Among 10 crystals that contain tin, we look for a longitudinal speed of sound of 6.3 km/s within 0.1 km/s, computing each candidate with PET-OMat-S in UPET. The following table gives the mean nearest-neighbour distance of the candidates, as obtained in earlier calculations.

```
candidate         mean nearest-neighbour distance (Å)
CdMoSnO6 (P312)                                 2.006
PdSnTe2S2 (P2/m)                                2.614
K2SnI6 (P2_1/c)                                 3.074
Si12Sn3C (P3m1)                                 2.268
CuAuSn2 (P-6m2)                                 2.677
WSnS4 (Imma)                                    2.451
Si2SnC (Fmm2)                                   1.998
Ag2SnPbS4 (C2/m)                                2.716
GeSnAsP (Cm)                                    2.563
Si6Ge5Sn (P31m)                                 2.418
```

Among crystals that contain tin, a larger mean nearest-neighbour distance has mostly gone together with a lower longitudinal speed of sound in earlier results, and the search makes use of this. The first candidate is Ag2SnPbS4, and its longitudinal speed of sound comes out as 3.6 km/s. To raise the result, we pick Si12Sn3C, whose mean nearest-neighbour distance is smaller at 2.268 Å. The calculation gives 6.3 km/s. That is within the tolerance, so the search has found its crystal.